# Screening of crystals of three elements for a target bulk modulus

From 14 crystals of three elements, a crystal with a bulk modulus of 110 GPa, within 7 GPa, was sought. Each candidate was calculated individually with r2SCAN in VASP 6.6.1. Values of the formation energy from earlier calculations are given for all candidates in the table that follows.

| candidate | formation energy (eV/atom) |
|---|---|
| NbGaO4 (P2/c) | −2.614 |
| AlIn2Sb3 (I-4m2) | −0.234 |
| Mg3GaN (Pm-3m) | −0.480 |
| PbSb2O6 (P-31m) | −1.625 |
| GaAlP2 (P3m1) | −0.624 |
| Ga4SbAs3 (P6_3mc) | −0.365 |
| InNiSn (half-Heusler) | −0.207 |
| Al4SbAs3 (Pmm2) | −0.513 |
| SrCd2As2 (P-3m1) | −0.785 |
| HfTi3N4 (Pm-3m) | −1.947 |
| GaAgSe2 (I-42d) | −0.540 |
| Al2SbAs (P3m1) | −0.391 |
| In2SbAs (Pmm2) | −0.296 |
| Sc4AlN5 (I4/m) | −1.983 |

Earlier results for crystals of three elements showed that those with a higher formation energy mostly had a lower bulk modulus. This guided the choice of candidates.

Starting with Al4SbAs3, we obtained 70 GPa.

The result was too low, so a crystal with a lower formation energy was chosen next: SrCd2As2, with a formation energy of −0.785 eV/atom. It gave 53 GPa.

The rule of thumb failed for SrCd2As2, whose result lay further from the target. The formation energy alone was therefore not decisive, and the search went on. The next candidate, PbSb2O6, was chosen for its lower formation energy of −1.625 eV/atom, because the previous value was too low. It gave 107 GPa.

This crystal met the requirement, and the search ended after three runs.